The search concerns SbSBr (Pnma): which share of Sb replaced by Bi gives a density of 5.0 g/cm³, within 0.1 g/cm³? It is carried out with PBE+D3(BJ) in VASP. Runs can be performed at the following settings only: 0, 25, 50, 75 and 100 %.

At 50 %, the first result is 5.8 g/cm³. The result exceeds the target. To learn the direction, a second run is made at 75 %. It gives 6.2 g/cm³.

A straight line through the last two runs reaches the target at about 0 %. The nearest available setting, 0 %, gives 5.0 g/cm³. This is close enough to the target. The search was completed in three runs.